This search looks for the biaxial strain in the (001) plane at which Sc3AlN4 (C2/m) reaches a density of 4.360 g/cm³, within 0.007 g/cm³. I ran the calculations with PBEsol in the unnamed plane-wave code. I can only run calculations at the following settings: -2.4, -1.6, -0.8 and 0 %.

At 0 %, the first result was 4.313 g/cm³. So far the result is too low. It is known that stretching a crystal usually lowers its density. On that basis I continued with -0.8 %, which gave 4.362 g/cm³. The result lies within the tolerance of the target, so no further runs are needed.